This search goes through 11 crystals that contain antimony until one reaches a band gap of 0.417 eV within 0.050 eV. Calculations use HSE06 in VASP, one candidate at a time. The crystal structures were relaxed beforehand with r2SCAN+D3(BJ).

The candidates and their known mean atomic masses are listed here.

| candidate | structure | mean atomic mass (u) |
|---|---|---|
| GaSb3Te2S4 | Cm | 81.8 |
| Sb2S3 | C2/m | 67.9 |
| ScSb3Te2Se4 | Cm | 98.1 |
| Sb4Se3S3 | Pm | 82.0 |
| Sb2Se3 | C2/m | 96.1 |
| Sb4Se3S3 | P2_1/m | 82.0 |
| ScSbTe3 | P3m1 | 109.9 |
| Sb2Te3 | C2/m | 125.3 |
| InSbSe3 | C2/m | 94.7 |
| BiSbTe2Se | C2/m | 133.0 |
| InSb3Te6 | Pm | 124.6 |

For crystals that contain antimony, earlier results link a higher mean atomic mass to a smaller band gap in most cases. This trend guides which candidate is tried next.

Starting with ScSbTe3, we obtain a band gap of 1.245 eV. That is too high, so a crystal with a higher mean atomic mass comes next: Sb2Te3, with a mean atomic mass of 125.3 u. It gives 0.448 eV. The search therefore ends here, with this crystal as the one sought.